# Searching crystals that contain gallium for a target effective electron mass

Using PBE in ABINIT, the effective electron mass is calculated candidate by candidate until one of the 14 crystals that contain gallium comes within 0.009 mₑ of 0.187 mₑ.

From earlier calculations, the candidates have the following values of the minimum direct gap.

```
candidate   structure  minimum direct gap (eV)
Al3Ga2As5         R3m                     0.85
Al3GaO6            Pm                     3.19
Al5GaN6            R3                     3.60
Al5GaAs6         P3m1                     1.17
ZnGa2S4           I-4                     2.23
Ga7InAs3P5         Cm                     0.76
AlGaInN3           Cm                     1.27
AlGa4N5         I-4m2                     1.96
Al3GaSb2P2      P-4m2                     0.80
Ga4AsP3          Amm2                     1.10
Ga4AsP3            Cm                     1.14
Al3Ga4InN8         Cm                     1.78
AlGaIn2O6       P-6m2                     1.92
Al2GaP2N        I-4m2                     0.37
```

Guided by earlier results for crystals that contain gallium, the search assumes that a larger minimum direct gap mostly means a larger effective electron mass.

The first candidate is Al2GaP2N, and its effective electron mass comes out as 0.111 mₑ.

That is too low, so a crystal with a larger minimum direct gap comes next: Al5GaAs6, with 1.17 eV. It gives 0.091 mₑ.

The result for Al5GaAs6 moved away from the target, against the rule of thumb, so minimum direct gap is not all that counts. The search goes on. With the result too low, ZnGa2S4 follows, having a larger minimum direct gap of 2.23 eV. It gives 0.220 mₑ.

By a linear estimate from the last two results, the target corresponds to a minimum direct gap of about 1.96 eV. Among those left, AlGa4N5 is nearest with 1.96 eV. It gives 0.182 mₑ.

For AlGa4N5, the result of 0.182 mₑ meets the target. In total, four runs were needed.